Using r2SCAN in VASP, the minimum direct gap was computed candidate by candidate to find, among 12 crystals of space group Pmm2 that contain oxygen, one at 2.7 eV within 0.1 eV.

For each candidate, the formation energy had been obtained in earlier calculations. These values are shown below.

```
candidate  formation energy (eV/atom)
KLaZr2O6                      -3.5408
KLaHf2O6                      -3.6487
KLaTi2O6                      -3.3827
ZrHfPb2O6                     -2.7997
Li2TaNbO6                     -2.8058
ZrTiPb2O6                     -2.6629
ZrSiGe2O6                     -2.1979
Sr2ZrTiO6                     -3.5291
Zr3TiO8                       -3.6152
YTaPb2O6                      -2.5602
RbYSO                         -2.2886
ScPb2BiO6                     -1.7685
```

Among crystals of space group Pmm2 that contain oxygen, a higher formation energy had mostly gone with a smaller minimum direct gap in earlier results, and this was used to select the next candidate.

The calculation for RbYSO, the first candidate, yielded 1.8 eV. Since the value fell short of the target, the next candidate was chosen with a lower formation energy. The calculation for Li2TaNbO6 (-2.8058 eV/atom) yielded 3.0 eV. The last two results, joined by a straight line, pointed to a formation energy of about -2.6765 eV/atom. Among those left, ZrTiPb2O6 was closest at -2.6629 eV/atom, and it gave 2.7 eV. The result met the target of 2.7 eV within the tolerance, and this crystal was taken as the one sought.